# Searching films that contain antimony for a crystal with the electron affinity I need

The search covers 9 films that contain antimony, looking for an electron affinity of 3.565 eV within 0.020 eV, and each candidate is calculated individually with PBE in GPAW with local orbitals.

Here are the values of band gap for the candidates, all from earlier calculations:

```
candidate          crystal structure                    film  band gap (eV)
AlGaBiSb(11-20)                  R3m                   9.0 Å          0.642
GaAlSb2(11-20)                   R3m                   8.8 Å          0.777
GaInSbAs(11-20)                  R3m                   4.4 Å          1.276
ZnSnSb2(110)                   I-42d                   4.5 Å          0.588
BiSb3Te5Se(010)                   Cm                   6.4 Å          0.201
In2SbP(11-20)                    R3m                   4.4 Å          1.520
Ga2InSb2As(11-20)               P3m1                   8.8 Å          0.805
In2BiSb(11-20)                     –  7 Å, Bi at the surface          0.256
GaSb(11-20)                 wurtzite                   8.8 Å          1.010
```

Since earlier results for films that contain antimony show that a larger band gap mostly comes with a smaller electron affinity, that relation is used to decide which candidate to try. The first candidate is GaAlSb2(11-20), and its electron affinity comes out at 3.772 eV. That is too high, so the next candidate should have a band gap that is larger: GaSb(11-20), with 1.010 eV. It gives 3.622 eV. As the result lies above the target, the search continues with GaInSbAs(11-20), where the band gap is larger at 1.276 eV, and obtains 3.557 eV. This is the crystal we were looking for, so the search stops here.